Our task is to find a crystal. It should have an effective electron mass of 0.29 mₑ, within 0.04 mₑ. The candidates are 11 crystals that contain tin, and we calculate them one by one with TPSS in VASP 6.6.1. Before these calculations, the structures were relaxed. The method used for that step was r2SCAN. We already know the band gap for every candidate from earlier calculations. Here they are.

```
candidate   structure  band gap (eV)
MgAg2SnS4       I-42m           0.74
TiSiSnO6           P1           3.67
Sn4Se7S            C2           1.54
HfSi2SnO8        Fmm2           3.76
HfSnO4           R-3m           2.49
TiSnPb2O6        Pmm2           2.33
SnC            P6_3mc           0.69
TiSnO3           I4/m           1.29
GeSn2Te2Se       P3m1           0.36
Ge4SnTe2S3        R3m           0.36
CdSi2SnO6        C2/c           3.08
```

For crystals that contain tin, a larger band gap mostly goes with a larger effective electron mass. Earlier results show this. It helps us pick the next candidate. First we calculate TiSnPb2O6. The result is 0.35 mₑ. The result is above what we want. We turn to Sn4Se7S, which has a smaller band gap of 1.54 eV. Its calculation gives 0.27 mₑ. This crystal fits. The search is over.